### Screening crystals that contain potassium for a specified bulk modulus

Among 12 crystals that contain potassium, a bulk modulus of 94.51 GPa, within 5.00 GPa, is sought. Each candidate is calculated in turn with MACE-MPA-0 in MACE.

Values of the formation energy, taken from earlier calculations, are listed for all candidates.

```json
[
  {"candidate": "KTiCuN2", "structure": "P-4m2", "formation energy (eV/atom)": -0.587},
  {"candidate": "KHf2BiO6", "structure": "Amm2", "formation energy (eV/atom)": -2.852},
  {"candidate": "KLaSn2O6", "structure": "Fm-3m", "formation energy (eV/atom)": -2.171},
  {"candidate": "KSrNbSbO6", "structure": "F-43m", "formation energy (eV/atom)": -2.332},
  {"candidate": "KCa4AsO3", "structure": "P-6m2", "formation energy (eV/atom)": -1.976},
  {"candidate": "KScHf2O6", "structure": "C2/m", "formation energy (eV/atom)": -3.317},
  {"candidate": "KLi2AuO2", "structure": "P1", "formation energy (eV/atom)": -1.292},
  {"candidate": "CsKFe4As4", "structure": "Cmmm", "formation energy (eV/atom)": -0.269},
  {"candidate": "KDyTe2", "structure": "R-3m", "formation energy (eV/atom)": -1.430},
  {"candidate": "KLaHf2O6", "structure": "P4/mmm", "formation energy (eV/atom)": -3.452},
  {"candidate": "KZrTiBiO6", "structure": "Cm", "formation energy (eV/atom)": -2.608},
  {"candidate": "RbK2AuO", "structure": "P4/mmm", "formation energy (eV/atom)": -0.778}
]
```

Earlier results for crystals that contain potassium show that a higher formation energy mostly goes with a lower bulk modulus. This guides the choice of candidates. Starting with KLaHf2O6 gives a bulk modulus of 172.43 GPa. Too high. Next is a crystal with a higher formation energy: KCa4AsO3, at −1.976 eV/atom. It gives 39.18 GPa. Following a linear estimate, the target should lie at a formation energy of about −2.589 eV/atom. No remaining crystal is closer to this than KZrTiBiO6, at −2.608 eV/atom. Its result is 61.56 GPa. The result lies below the target, so KScHf2O6 is tried next, as its formation energy is lower (−3.317 eV/atom). It gives 92.68 GPa. This is within the tolerance, and the search stops at this crystal after four runs.